### Finding the biaxial strain in its plane that gives GeS2 (single layer) a desired electron affinity

We ask at which biaxial strain in its plane the electron affinity of GeS2 (single layer) reaches 4.280 eV, within 0.020 eV, and answer this with PBEsol calculations in VASP. Runs are available at -0.8, 0, +0.8 and +1.6 % and at no other settings.

Our first calculation was done at 0 %. It yields 4.152 eV. This is too low. We needed a second point to see which direction helps and chose +1.6 %, which gives 4.388 eV. From a straight line through the last pair of results, the target should be reached near +0.87 %. The nearest setting available to us is +0.8 %, and it yields 4.271 eV. The result falls within the tolerance, so this setting is the one we keep.